This entry seeks the strain along [001] under uniaxial stress at which Si3SnO8 (P2/m) has a transverse strain of −0.23 %. A deviation of 0.05 % is accepted. The runs use PBEsol in VASP 6.6.1. Each run must use one of the settings -1.5, -0.75, +0.75 and +1.5 %.

At −0.75 % the result is 0.25 %.
The result up to now is too high. The relevant fact is that a crystal that is stretched in one direction usually shrinks across it. This points toward +0.75 %. At +0.75 % the value is −0.25 %.
This is close enough to the target. No further runs are needed.